Screening crystals that contain indium for a target band gap

Among 13 crystals that contain indium, one with a band gap of 1.101 eV, within 0.060 eV, is sought. The band gap is obtained with rSCAN in GPAW, one candidate per run. The calculations use geometries relaxed earlier with r2SCAN. For each candidate, the mean atomic mass is available in advance:

| candidate | structure | mean atomic mass (u) |
|---|---|---|
| Al2InAsP2 | Imm2 | 50.9 |
| In5Sb2As3 | C2 | 104.2 |
| InS | wurtzite | 73.4 |
| InS | I4/mcm | 73.4 |
| In2SbP | P3m1 | 95.6 |
| In4SbP3 | P-43m | 84.2 |
| Ga2InAs3 | Cm | 79.8 |
| Ga2In4AsP5 | Cm | 69.0 |
| In2SbAs | P3m1 | 106.6 |
| In2Ge | antifluorite | 100.8 |
| InHgPt | P3m1 | 170.2 |
| Al2GaInN4 | P3m1 | 36.8 |
| ScAlGaIn3N6 | Cm | 47.5 |

The candidates are crystals that contain indium. For such crystals that contain indium, earlier results link a higher mean atomic mass with a smaller band gap in most cases. The choice relies on this link. The first calculation, for In2SbAs, yields a band gap of 0.000 eV. The result is too low, so the next candidate has a lower mean atomic mass: ScAlGaIn3N6, at 47.5 u. It gives 1.385 eV. Joining the two most recent results by a straight line indicates a mean atomic mass of about 59.6 u. Among those left, Al2InAsP2 (50.9 u) lies nearest and gives 1.531 eV. Contrary to the expected trend, Al2InAsP2 moved the value away from the target. The mean atomic mass is therefore not the only factor, and the search goes on. To bring the value down, InS (wurtzite) is calculated next, with a higher mean atomic mass of 73.4 u. It yields 0.000 eV. Fitting a straight line to the last two points gives a target mean atomic mass near 57.2 u. Ga2In4AsP5, with 69.0 u, is the nearest candidate left and gives 1.103 eV. This is within the tolerance. The search ends after five runs with this crystal.